The aim here is to find the share of Sc replaced by In at which MgSc6HfO12 (C2) attains a formation energy of -2.0892 eV/atom, to within 0.0700 eV/atom. The answer comes from calculations with PBE, run in VASP. Within this study, a crystal can be computed at 0, 33.3, 50, 83.3 and 100 % only.

The first run, at 33.3 %, gives -2.8066 eV/atom. The value falls short of the target. Since one point alone gives no direction, a further run follows at 50 %, yielding -2.5486 eV/atom. On a linear estimate from the last two runs, the target lies near 80 %. The nearest setting on offer is 83.3 %, with a result of -2.0599 eV/atom. This meets the target within the tolerance, and three runs were needed in all.